The question is which strain along [0001] under uniaxial stress gives CuSn (NiAs type) a density of 7.744 g/cm³, within 0.005 g/cm³. It is answered by calculations with PBE, carried out in VASP. Calculations are available only at the following settings: 0, +0.75, +1.5 and +2.25 %.

The first setting tried is 0 %, and the value there is 7.810 g/cm³. It is known that stretching a crystal usually lowers its density. With the current value too high, the next run therefore uses +0.75 % and returns 7.780 g/cm³.

Drawing a straight line through the last two results gives about +1.65 % for the target. The run is made at +1.5 %, the nearest available setting, and yields 7.747 g/cm³. That is close enough to 7.744 g/cm³, and no further runs are made. In total three runs were needed.